A survey of crystals of space group Cmc2_1 in pursuit of a target band gap

Among 9 crystals of space group Cmc2_1, the search is for a crystal with a band gap of 1.241 eV, allowing 0.100 eV. Each candidate's band gap is computed in turn with HSEsol in VASP. All structures entered the calculations already relaxed, the relaxation having been done with PBE.

As a guide, the following table gives the mean atomic mass of each crystal, already known.

```
candidate	mean atomic mass (u)
Zn2CdS3	56.6
Zn3Te2Se	88.4
Sc2TiGeO7	29.3
Ge2N2O	37.9
Sc2ZrGeO7	33.3
Ge2As2O	62.2
La2Ti2O7	44.1
Ti2N2O	27.9
Sc2HfGeO7	41.2
```

For crystals of space group Cmc2_1, earlier work suggests a general tendency: where the mean atomic mass is higher, the band gap is mostly smaller. The search makes use of this. Calculated first, Ti2N2O has a band gap of 3.125 eV. With the value above the target, Ge2As2O is chosen for its higher mean atomic mass of 62.2 u. Its result is 1.309 eV. This is the crystal the search was meant to find, and it took two runs to reach it.